Which share of As replaced by P gives CaAgAs (P-62m) a lattice parameter c of 4.15 Å, within 0.01 Å? Each run is a PBEsol calculation in VASP. Only the settings 0, 33.3, 66.7 and 100 % are open for runs.

The first run, at 33.3 %, gives 4.21 Å. The value is above the target, and the direction is not yet known. Second run at 100 % gives 4.15 Å. That is near enough to 4.15 Å, so the search ends after two runs.